This entry seeks the strain along [010] under uniaxial stress at which HfSi2N4 (Pm) has a minimum direct gap of 2.28 eV. A deviation of 0.01 eV is accepted. The runs use LDA in VASP. The permitted settings are -3, -2, -1 and 0 %. Runs at other settings are not possible.

Starting at 0 % gives a value of 2.54 eV. The first setting tried was the outermost one available. The value it produced was too high. Only one direction is left open. The next run uses -1 % and returns 2.48 eV. The value moved toward the target without reaching it. The next setting is -2 %. It yields 2.39 eV. A straight line through the last two runs reaches the target at about -3.2 %. The nearest available setting is -3 %. It gives 2.28 eV. This is close enough to the target. No further runs are needed.